We want to find the share of Al replaced by B at which AlN (wurtzite) has a lattice parameter a of 2.97 Å, with a tolerance of 0.03 Å. To do this, we run PBEsol calculations in Quantum ESPRESSO 7.5 at several settings. Only a fixed set of settings is available for the runs, namely 0, 25, 50, 75 and 100 %.

A first run at 50 % returns 2.84 Å.

The value is below the target. With only one point we cannot yet say in which direction to move, so we try 75 % next and get 2.70 Å.

Assuming the result changes linearly through the last two runs, the target lies at about 27 %. Using the nearest possible setting, 25 %, we obtain 2.99 Å.

This meets the target within the tolerance, and the search stops here. All together, three runs were made.